Task: find the thickness of a film with (11-20) faces at which the density of states near the Fermi level of AlB2 (P6/mmm) reaches 0.238 states/eV per atom, within 0.007 states/eV per atom. Calculations with PBEsol in Quantum ESPRESSO 7.5. Runs are available only at 4.5, 6, 7.5 and 9 Å.

The first calculation, at 4.5 Å, gives 0.319 states/eV per atom.

Result of the first run is above the target. That run already sat at the limit of the range, so the search can only move one way. 7.5 Å gives 0.176 states/eV per atom.

Since the target falls between 4.5 Å and 7.5 Å, the next run is at 6 Å. It gives 0.233 states/eV per atom.

This is within the tolerance around the target of 0.238 states/eV per atom, so the search ends here after three runs.